## Which of the films with (11-20) faces has the ionisation energy we want?

The task is to find, among 15 films with (11-20) faces, a crystal whose ionisation energy is 5.40 eV within 0.05 eV. I run PBEsol in VASP 6.6.1 for one candidate after another. The crystal structures come from an earlier relaxation with PBE. From earlier calculations I already know the band gap of every candidate:

\begin{tabular}{lrrr}
\hline
candidate & crystal structure & film & band gap (eV) \\
\hline
In2BAs3(11-20) & P3m1 & 8.1 Å & 0.578 \\
InSb(11-20) & wurtzite & 4.7 Å & 1.377 \\
ZnS(11-20) & R3m & 7.7 Å & 2.485 \\
YScO3(11-20) & P3m1 & 3.5 Å & 3.160 \\
GeSn2Te2Se(11-20) & P3m1 & 8.7 Å & 0.682 \\
InN(11-20) & wurtzite & 7.1 Å & 0.509 \\
Mg4Te3Se(11-20) & P3m1 & 11.3 Å & 2.408 \\
InP(11-20) & wurtzite & 8.4 Å & 1.400 \\
Li3As(11-20) & P6/mmm & 11.3 Å & 0.808 \\
In5AsP4(11-20) & R3m & 8.5 Å & 1.083 \\
Li2Ga2Se3S(11-20) & – & 8 Å, S at the surface & 1.357 \\
B2PN(11-20) & R3m & 8.7 Å & 0.175 \\
Sc2Te2Se(11-20) & P-6m2 & 4.4 Å & 0.392 \\
InBP2(11-20) & R3m & 7.4 Å & 0.571 \\
SiGeC(11-20) & P3m1 & 10.0 Å & 0.195 \\
\hline
\end{tabular}

For films with (11-20) faces, a larger band gap has mostly gone with a higher ionisation energy in earlier results, and this guides my choice.

For B2PN(11-20), the first candidate, I get an ionisation energy of 4.86 eV. This is too low, so I take a crystal with a larger band gap next: In5AsP4(11-20), whose band gap is 1.083 eV. It gives 5.18 eV. I draw a straight line through the last two points and read off a band gap of about 1.707 eV. Among those left, InP(11-20) (1.400 eV) is nearest, and I get 5.40 eV. It matches the target of 5.40 eV within the tolerance, so this is the crystal I was looking for.